# Reaching a target pressure for PbSe (rock salt) by adjusting the uniaxial strain along z

The target is a pressure of 1.5 GPa for PbSe (rock salt). A deviation of up to 0.1 GPa is acceptable. We change the uniaxial strain along z and calculate with PBEsol in the unnamed plane-wave code. Keep in mind that only a few settings are available. They are -3, -2.5, -2, -1.5, +0.5, +1.5, +2, +2.5 and +3 %.

Let us start with +3 %. The result is −1.4 GPa. The current value is too low. Here the physics helps, since stretching a crystal lowers the pressure in it. The next setting is therefore +0.5 %. It gives −0.3 GPa. Let us use a straight line through the last two results. It suggests about −3.59 %. The closest setting we can run is −3 %. The result there is 1.9 GPa. Draw a straight line through the last two runs. It reaches the target at about −2.36 %. The nearest available setting is −2.5 %, which gives 1.5 GPa. The result is close enough to the target of 1.5 GPa. We can stop the search now.